## Crystals of space group P2_1/c and their effective hole masses: finding a match

Let's find which of 10 crystals of space group P2_1/c reaches an effective hole mass of 1.3 mₑ, within 0.1 mₑ. The effective hole mass of each candidate comes from PBEsol in VASP, one at a time. From earlier calculations, we already know the band gap of each candidate:

| candidate | band gap (eV) |
|---|---|
| CaBeO4 | 2.24 |
| CsSb | 0.53 |
| SrSc2ZrO6 | 3.03 |
| Bi2O3 | 2.13 |
| KAgO2 | 0.54 |
| PbPS3 | 2.10 |
| PbPTe3 | 0.42 |
| AgP2 | 0.57 |
| MgSc2ZrO6 | 3.78 |
| CaSc2ZrO6 | 3.22 |

So for crystals of space group P2_1/c, the earlier results suggest a rule: when the band gap is larger, the effective hole mass is mostly larger too. We use that to pick candidates.

The first candidate is AgP2, which gives 0.3 mₑ. Since that's too low, we look for a larger band gap. For CaBeO4 the band gap is 2.24 eV, and the result is 2.3 mₑ. Too high. We go to a smaller band gap and take PbPS3, whose band gap is 2.10 eV. That gives 0.9 mₑ. We're under the target, so the next candidate should have a larger band gap. Bi2O3 has 2.13 eV, and it comes out at 1.3 mₑ. This result falls within the tolerance, which makes this crystal the one being looked for.